The task is to pick out, from 11 crystals that contain lanthanum, one with a maximum zone-centre phonon frequency without LO shift of 987.3 cm⁻¹ within 10.0 cm⁻¹. The candidates are calculated singly with MACE-MPA-0 in MACE.

We already have the mean nearest-neighbour distance for all candidates from earlier work, as follows.

```
candidate,mean nearest-neighbour distance (Å)
La2VPtO6 (P4/mmm),2.1585
La2YScO6 (Amm2),2.2190
LaMgAlO4 (I4mm),1.9030
La3Al2RuO9 (Cmmm),2.0482
LaSc2BO6 (R32),1.8057
La3Eu3Ga2O10 (Fmm2),2.1354
LaGeNO2 (Pmma),2.0675
La2CuAgSb4 (P-4m2),3.0109
CaLa2SnO6 (P2_1/c),2.1766
KLaRu2O6 (Amm2),2.1261
La2MgSiO6 (R-3),1.9717
```

Among crystals that contain lanthanum, a larger mean nearest-neighbour distance has mostly gone with a lower maximum zone-centre phonon frequency without LO shift in earlier results, so that is our guide here. The first candidate is La2MgSiO6, and it gives 705.0 cm⁻¹. The value is too low, so we went for LaSc2BO6, which has a smaller mean nearest-neighbour distance of 1.8057 Å. It gives 990.8 cm⁻¹. So this is the crystal we were looking for, and the search ends after two runs.